Looking for the strain along [110] under uniaxial stress that gives BP (zinc blende) the wanted isotopically pure lattice thermal conductivity at 300 K

At which strain along [110] under uniaxial stress does the isotopically pure lattice thermal conductivity at 300 K of BP (zinc blende) come to 583.4 W/(m K), give or take 1.0 W/(m K)? We answer this with PBEsol runs in GPAW. The available settings are limited to -1.5, -1, -0.5 and 0 %, and the answer must be sought among these.

The first run, at 0 %, gives 571.1 W/(m K).

Since the first run already used an extreme setting and its value was too low, the search can only move one way. -1 % is next and gives 583.7 W/(m K).

Close enough to 583.4 W/(m K), so we're done.